**Biaxial strain in its plane as a control parameter for the band gap of Bi2Se3 (single layer)**

Calculations with LDA+SOC in FLEUR MaX-R8.1 are used to locate the biaxial strain in its plane at which Bi2Se3 (single layer) has a band gap of 0.393 eV, within 0.009 eV. The structures were taken from an earlier relaxation with PBE. Calculations are available only at 0, +1, +2 and +3 %.

A first calculation at 0 % yields 0.463 eV. A value that is too high at the extreme setting of the range leaves only one direction open. The search continued with +1 % and obtained 0.397 eV. This lies within the tolerance, and the search ends after two runs.